Finding a chosen surface energy in one of the films with (11-20) faces

The task is to find a crystal with a surface energy of 0.895 J/m², within 0.030 J/m², among 11 films with (11-20) faces. Calculations run one by one with PET-MAD-S 1.6+D3(BJ) in UPET 0.3.1.

The mean nearest-neighbour distance of each candidate is known from earlier calculations. The table below lists them.

```
candidate          crystal structure   film  mean nearest-neighbour distance (Å)
In5As3P2(11-20)                  R3m  4.3 Å                                2.537
Na2PdC2(11-20)                 P-3m1  8.9 Å                                1.891
GaIn2SbAs2(11-20)               P3m1  6.6 Å                                2.559
Ga5SbAs4(11-20)                  R3m  6.2 Å                                2.453
CdHgTeS(11-20)                  P3m1  8.9 Å                                2.564
Zn5Te3Se2(11-20)                 R3m  8.4 Å                                2.496
GaAlP2(11-20)                   P3m1  5.8 Å                                2.320
AlIn2Sb2As(11-20)               P3m1  9.0 Å                                2.638
ZnHgTeSe(11-20)                  R3m  8.6 Å                                2.542
Ag2IBr(11-20)                    R3m  4.5 Å                                2.665
ZnSiN2(11-20)                   P3m1  7.6 Å                                1.755
```

The search relies on earlier results for films with (11-20) faces. In these, the surface energy is mostly lower where the mean nearest-neighbour distance is larger.

1. Starting candidate: GaAlP2(11-20), with 1.069 J/m².
2. Too high. So the next pick has a larger mean nearest-neighbour distance. Zn5Te3Se2(11-20), with 2.496 Å, gives 0.473 J/m².
3. A straight line through the last two results puts the target at a mean nearest-neighbour distance of about 2.371 Å. Ga5SbAs4(11-20) comes nearest among those left, at 2.453 Å. It gives 0.804 J/m².

No crystal found. Expected mean nearest-neighbour distance: between 2.320 Å and 2.453 Å, going by the results and the rule used to guide the search. No candidate left to try lies in that interval. Best result was Ga5SbAs4(11-20), with 0.804 J/m².